The task is to pick, from 9 crystals that contain vanadium, the one whose elastic constant C44 is 57.47 GPa within 4.00 GPa. We work through the candidates one by one, using PET-OMAD-S in UPET. Here is the volume per atom for each candidate, as found in earlier calculations.

```
candidate,volume per atom (Å³)
Zr2VCN2 (I4mm),11.09
V2AlRe (Heusler),13.58
VW (Fd-3m),14.39
VInFe2 (Heusler),12.75
ZrVWC3 (P3m1),10.46
NbVPC (R3m),12.25
TaNb2V2N5 (R3m),9.73
TaV4Mo (F-43m),14.18
VMoC (I-4m2),11.59
```

When we look at earlier results for crystals that contain vanadium, a larger volume per atom tends to go with a lower elastic constant C44. That gives us a sensible way to choose.

The first candidate is VMoC, and its elastic constant C44 comes out as 74.74 GPa. To bring the value down toward the target, we try NbVPC, with a larger volume per atom of 12.25 Å³. The result is 104.78 GPa. Against our expectation, NbVPC gives a result further from the target. Clearly more than the volume per atom matters here, and we carry on. We are above the target, so we go to V2AlRe, whose volume per atom of 13.58 Å³ is larger. This gives 92.25 GPa. We are above the target, so we go to VW, whose volume per atom of 14.39 Å³ is larger. This gives 59.56 GPa. We are now close enough to the target of 57.47 GPa, and this crystal is the one we wanted.